Let's find which strain along [001] under uniaxial stress brings the minimum direct gap of Si14GeSn (P-42m) to 0.465 eV, within 0.008 eV. The calculations use r2SCAN in GPAW 26.7.0. Runs exist for 0, +1.5, +3 and +4.5 %. Those are the only settings we can pick from.

We start at +3 % and get 0.411 eV.

The result is too low. To find out which direction helps, we make a second run at +1.5 %, which comes out at 0.465 eV. So the result falls within the tolerance, and the search is finished after two runs.